For ZnHgSn2O6 (R3), I determine with PET-OMAD-S calculations in UPET the biaxial strain in the (0001) plane at which the density comes to 8.181 g/cm³ within 0.010 g/cm³. The settings available to me were -1.2, 0, +1.2 and +2.4 %, and I have no results in between.

At 0 %, the first calculation yields 8.088 g/cm³. At this point my result was too low. It is known that stretching a crystal usually lowers its density, so the next setting I chose was -1.2 %, and it yielded 8.181 g/cm³. This matches the target of 8.181 g/cm³ within the tolerance, so I stopped the search after two runs.